### Searching crystals that contain bromine for a chosen density

Using rev-vdW-DF2 in VASP, we search 8 crystals that contain bromine for one with a density of 5.01 g/cm³, allowing a deviation of 0.05 g/cm³. Candidates are calculated one at a time.

Before the search begins, the mean atomic mass is known for every candidate. The table lists these values.

```
candidate   structure  mean atomic mass (u)
MoSbBr          P-6m2                  99.2
InBr             Cmcm                  97.4
Sn2SbS2Br3     Cmc2_1                  82.9
BiSBr            Pmmn                 107.0
ZrMnBr2O2        Pmm2                  56.3
Ga2PBr           P3m1                  62.6
CrBr2       CdI2 type                  70.6
InBr3             R-3                  88.6
```

We can narrow the search with a trend seen in earlier results for crystals that contain bromine: those with a higher mean atomic mass mostly also have a higher density.

The search starts with Ga2PBr, which gives 3.70 g/cm³.

Too low. The next choice is Sn2SbS2Br3, with a higher mean atomic mass of 82.9 u, and it yields 4.69 g/cm³.

From a linear estimate, a mean atomic mass of about 89.5 u should hit the target. Of the remaining crystals, InBr3 is closest at 88.6 u, and its result is 4.72 g/cm³.

That is too low. Moving to a higher mean atomic mass, we take InBr, whose mean atomic mass is 97.4 u. Its result is 5.02 g/cm³.

The search ends here, as this crystal matches what we were looking for.